For LaAgO3 (cubic perovskite), the question is what pressure gives a lattice parameter a of 4.0336 Å, within 0.0060 Å. Runs at different settings were calculated in SevenNet with SevenNet-l3i5. No settings other than 0, 5, 10 and 15 GPa can be used in the calculations.

Starting at 0 GPa, the calculated value is 4.1073 Å. The current result is too high. From physics it is known that pressure usually shortens the lattice parameters. Following this, the next run used 10 GPa and gave 4.0315 Å. Since this lies within the tolerance, no further runs are needed. If the runs are interpolated, the setting for exactly 4.0336 Å comes out as about 9.72 GPa.